Which of 11 films with (10-10) faces reaches an ionisation energy of 5.338 eV within 0.070 eV? I address this with PBEsol calculations in VASP 6.6.1, one candidate after another. From earlier calculations, I have the following values of band gap for the candidates.

```
candidate,crystal structure,film,band gap (eV)
SiC(10-10),wurtzite,"8.0 Å, H-capped",2.810
SiGe(10-10),wurtzite,"13.5 Å, H-capped",0.609
Cd2SeS(10-10),P6_3mc,7.3 Å,1.077
LiBr(10-10),wurtzite,10.7 Å,4.868
Sc2GaN3(10-10),–,"8 Å, Sc at the surface",0.798
InAs(10-10),wurtzite,3.7 Å,1.371
MgTe(10-10),wurtzite,4.0 Å,2.867
Cd3Te2Se(10-10),–,"12 Å, Se at the surface",1.136
Pb2SeS(10-10),R-3m,3.7 Å,0.548
MgZnSe2(10-10),P6_3mc,10.6 Å,1.436
HfTiC2(10-10),R-3m,3.6 Å,0.418
```

Among films with (10-10) faces, a larger band gap has mostly gone with a higher ionisation energy in earlier results, and I rely on this to choose among the candidates.

I begin with MgZnSe2(10-10) and find an ionisation energy of 6.090 eV. The value lies above the target, so I select HfTiC2(10-10), with a smaller band gap of 0.418 eV. I find 3.888 eV. Following a straight line through the last two results, the target should lie near a band gap of 1.088 eV. The closest remaining candidate, Cd2SeS(10-10) at 1.077 eV, gives 5.689 eV. A linear estimate from the last two points gives a band gap of about 0.949 eV. I therefore calculate Sc2GaN3(10-10), with 0.798 eV the closest remaining, and get 4.253 eV. I conclude the search after four runs without finding the wanted crystal. The search rule, together with the computed values, places the required band gap between 0.798 eV and 1.077 eV, and none of the candidates not yet tried lies there. Of all results, the value for Cd2SeS(10-10), 5.689 eV, came closest.